A formation energy of −0.6792 eV/atom, within 0.0500 eV/atom, is sought among 12 crystals that contain niobium. Candidates are calculated one after another with PW91 in GPAW 26.7.0.

The volume per atom of every candidate is known from earlier calculations. It is listed in the following table.

```
candidate          volume per atom (Å³)
NbSiGeC (R3m)                      17.1
NbP4 (P4/mmm)                      16.8
TaNbC2 (P4/mmm)                    11.2
NbW2C3 (P3m1)                      13.1
Hf2TiNbSi8 (Pmm2)                  15.7
TaNbSb2 (Imm2)                     21.4
NbCu (NiAs type)                   16.6
HfNbCN (P3m1)                      11.5
TaNbP2 (Imm2)                      16.0
NbW2C3 (P-6m2)                     12.4
TaNbCo6 (P-6m2)                    12.0
TiNbRu2 (Heusler)                  15.3
```

The search was guided by earlier results for crystals that contain niobium. In these, the formation energy is mostly higher where the volume per atom is larger. The first candidate is TiNbRu2. Its formation energy is −0.4654 eV/atom. This exceeds the target. NbW2C3 (P3m1) is chosen next, since its volume per atom of 13.1 Å³ is smaller. The result is 0.2818 eV/atom. For NbW2C3 (P3m1), the value went the wrong way. So the volume per atom alone does not decide the result. The search goes on. We are above the target and move to TaNbC2, whose volume per atom of 11.2 Å³ is smaller. This gives −0.6620 eV/atom. The crystal meets the condition. The search took three runs.